Searching among crystals that contain niobium for a prescribed maximum atomic spin moment

Which of 12 crystals that contain niobium has a maximum atomic spin moment of 0.499 μB, within 0.100 μB? We calculate the maximum atomic spin moment one candidate at a time with PBEsol in SIESTA 5.4.2.

Earlier calculations give the density of states near the Fermi level of each candidate:

```
candidate	DOS within 0.2 eV of the Fermi level (states/eV per atom)
ZrNbCrN3 (Imm2)	0.46
NbMnAs2 (P-3m1)	0.63
TiNbCrN3 (P3m1)	0.39
Nb2CrFe (P4/mmm)	0.73
Ba2NbFeO6 (P4/mmm)	0.24
Sr2NbFeO6 (P4/mmm)	0.27
NbV2Zn (Ama2)	1.61
TiNbO4 (P-4m2)	0.70
NbCo (WC type)	1.30
Sr2NbRuO6 (I4/m)	0.33
Ba2NbRuO6 (P4/mmm)	0.32
NbCrSe2 (P-6m2)	0.40
```

Guided by earlier results for crystals that contain niobium, in which the maximum atomic spin moment is mostly smaller where the density of states near the Fermi level is higher, the search proceeds accordingly.

Starting with Ba2NbRuO6, we obtain a maximum atomic spin moment of 0.702 μB. Since the value lies above the target, we choose TiNbCrN3, a crystal with a higher density of states near the Fermi level (0.39 states/eV per atom). It returns 2.270 μB. The rule of thumb fails for TiNbCrN3, whose result moved away from the target. The density of states near the Fermi level alone does not decide the outcome. To lower the result, the search moves to a higher density of states near the Fermi level with Nb2CrFe (0.73 states/eV per atom), which gives 0.742 μB. The value is too high. Next comes NbCo, with a higher density of states near the Fermi level of 1.30 states/eV per atom, giving 0.589 μB. This crystal meets the target of 0.499 μB within the tolerance, so the search stops here.